## Matching a required band gap within crystals that contain tantalum

This entry records a search among 9 crystals that contain tantalum for one with a band gap of 4.74 eV, within 0.06 eV. Candidates are calculated one after another with G0W0@PBE, using ABINIT. All structures used here had previously been relaxed with PBEsol.

The mean atomic mass of each candidate is already known and is listed below.

```
candidate                  mean atomic mass (u)
TaBiO4 (Cmmm)                             75.65
TaAlO4 (P-4m2)                            45.32
TaInO4 (P-4m2)                            59.96
LaTaO4 (P-4m2)                            63.98
KTaO3 (cubic perovskite)                  53.61
YTaO4 (P-4m2)                             55.64
ScTaO4 (Cmmm)                             48.32
TaAgO3 (cubic perovskite)                 67.36
TaCoSn (half-Heusler)                    119.53
```

In earlier results for crystals that contain tantalum, those with a higher mean atomic mass have mostly had a smaller band gap. This trend, which holds for crystals that contain tantalum, is used to guide the choice.

The search starts with TaCoSn, which gives 1.27 eV. Since this lies below the target, the next candidate is TaAlO4, with a lower mean atomic mass of 45.32 u. It gives 4.71 eV. This is the crystal that matches 4.74 eV, so the search finishes here.